Calculations with PBE+D3 in SIESTA 5.4.2 are used to find the biaxial strain in the (001) plane at which GaIn2As3 (I-4m2) has a volume per atom of 27.49 Å³, to within 0.08 Å³. No settings other than -3, -1.5, 0, +1.5 and +3 % were considered in the runs.

The search is started at -1.5 %, which gives 27.05 Å³.

So far the value is too low. +1.5 % is tried next, since stretching a crystal usually gives it more volume. It gives 27.82 Å³.

The target is estimated at about +0.2 % by a straight line through the last two points. A run at 0 %, the nearest available setting, gives 27.45 Å³.

This result lies within the tolerance, so no further runs are made.

The runs are summarised in the following table, in the order in which they were carried out.

```
strain (%)  volume per atom (Å³)
-1.5                       27.05
1.5                        27.82
0                          27.45
```